Out of 9 crystals of space group Fmmm, we want one whose density of states near the Fermi level comes to 1.05 states/eV per atom, with a tolerance of 0.03 states/eV per atom. The density of states near the Fermi level is computed with PBEsol in VASP, one candidate after another. Before running these calculations, we relaxed all structures with PBE. For every candidate, the mean atomic mass is known beforehand and listed here.

```
candidate  mean atomic mass (u)
TaNb4                       111
W5Mo2                       159
ReWB                        127
TaW4                        183
Fe2Co                        57
TaW2                        183
TiMo2                        80
TaW6                        183
TaMo4                       113
```

We can use a trend from earlier results here. For crystals of space group Fmmm, those with a higher mean atomic mass mostly have a lower density of states near the Fermi level. We start with TaMo4, which gives 0.54 states/eV per atom. We are below the target. The next crystal, TiMo2, has a lower mean atomic mass (80 u) and gives 1.06 states/eV per atom. With this result, the crystal we were after has been found.